Take SiGe2C (P3m1). Which thickness of a film with (11-20) faces gives it a mean nearest-neighbour distance of 2.0703 Å, to within 0.0040 Å? We'll find out by running PBEsol in the unnamed code. Runs are possible at 3.5, 5.2, 7 and 8.7 Å. That's the full list.

Let's begin at 3.5 Å. We get 2.0187 Å. The first run used the extreme setting. Its value came out too low. That leaves one direction. We try 7 Å and get 2.0799 Å. The target is caught between 3.5 Å and 7 Å. We go to 5.2 Å, between the two, and get 2.0711 Å. This one is within the tolerance. So we are finished. It took three runs.